At which pressure does the band gap of AlB2N3 (P6_3/mmc) reach 3.94 eV, within 0.03 eV? Runs with PBE0@PBE in GPAW 26.7.0 answer this. Geometries come from a prior relaxation with PBE+D3(BJ). Runs are restricted to 0, 1.5, 3 and 6 GPa, and the search is confined to these settings.

A first run at 0 GPa yields 4.60 eV. The opening run, at the extreme setting, gave a value above the target. That leaves settings on a single side, and 3 GPa came next, with a result of 4.19 eV.

Drawing a straight line through the last two results puts the target near 4.8 GPa. The run at 6 GPa, the nearest setting, gives 3.93 eV. Since the result is within the tolerance, the search ends.